Which of 10 crystals of space group I4/mmm has an elastic constant C11 of 360.47 GPa, within 10.00 GPa? Candidates are run in turn with PET-OMat-S+D3(BJ) in UPET 0.3.1. Starting point: mean nearest-neighbour distance per candidate, from earlier calculations.

```
candidate  mean nearest-neighbour distance (Å)
Cs5Sr2Sb3                               3.7042
Sc4InN5                                 2.2238
Ba4As2O                                 2.9028
Ba4Bi2O                                 3.0436
Y2Sc3N5                                 2.2626
K5Sr2As3                                3.3329
Cs5Sr2Bi3                               3.7666
Ba4Sb2O                                 3.0135
Sc3In2N5                                2.2439
Mg4ZnO5                                 2.1040
```

Earlier results for crystals of space group I4/mmm show that those with a larger mean nearest-neighbour distance mostly have a lower elastic constant C11. This guides the choice of candidates.

The first candidate is Cs5Sr2Sb3. Its elastic constant C11 comes out as 26.78 GPa. This is too low, so a crystal with a smaller mean nearest-neighbour distance is next: Sc3In2N5, with 2.2439 Å. It gives 376.35 GPa. Fitting a straight line to the last two results gives a mean nearest-neighbour distance near 2.3102 Å. Y2Sc3N5, with 2.2626 Å, is closest among those left and returns 365.34 GPa. This is the crystal that was looked for, and the search ends.